The band gap of GaAlAs2 (P3m1) should come to 0.640 eV, give or take 0.010 eV. We vary the biaxial strain in the (0001) plane and compute the band gap with PBEsol in VASP. Calculations exist for -1.5, -0.75, 0, +0.75 and +1.5 % and for no other settings.

The first run, at 0 %, gives 0.809 eV. That is too high. We need a second point to see the trend and choose -0.75 %. The result is 0.877 eV. A straight line through the last two runs reaches the target near +1.86 %. The closest available setting is +1.5 %, which gives 0.642 eV. That matches 0.640 eV within the tolerance, and the search is done.